At what biaxial strain in the (100) plane does the in-plane stress of Ga3AlAs4 (Pmm2) come to 1.1 GPa, within 0.2 GPa? The runs below, done with GFN1-xTB in tblite, answer this. I should say that runs are possible at -2, -1, +1 and +2 % and at nothing in between.

The first setting tried was +2 %, and it gave 2.0 GPa.

The value so far is too high. Since more stretching needs more tensile stress, the next setting belongs on the side that corrects this, so I tried +1 %, which gives 1.0 GPa.

That meets the target within the tolerance, so there was no need to go further. In all, the search used two runs.